For Si5GeN8 (Pm), we look for the share of Si replaced by Sn that brings the formation energy to 0.04 eV/atom, within 0.06 eV/atom. Each setting is calculated with PBE, using SIESTA 5.4.2. The calculations are limited to 0, 20, 60, 80 and 100 %, and no other settings are possible.

The first run, at 60 %, gives -0.14 eV/atom. This is too low, and one run does not show which way to go, so a second run is made at 20 %. It gives -0.64 eV/atom. From the last two results, a straight line meets the target at roughly 74 %. The run at 80 %, the closest available, gives 0.08 eV/atom. Since this lies within the tolerance, the setting is accepted and the search ends.